At which biaxial strain in the (001) plane does the density of GaIn2As3 (Imm2) reach 5.20 g/cm³, within 0.01 g/cm³? We answer this with PBE calculations in GPAW. The available settings are -1, 0, +1 and +2 %. No other settings can be run.

The first run, at 0 %, gives 5.27 g/cm³. So far the result is too high. We know that stretching a crystal usually lowers its density. This points to +1 %, which gives 5.22 g/cm³. Right direction, but too short. We continue to +2 % and get 5.17 g/cm³. We found no setting within the tolerance. The target of 5.20 g/cm³ lies between the values for +1 % and +2 %. Of these, +1 % is closer, at 5.22 g/cm³. Interpolating between the two gives roughly +1.4 %.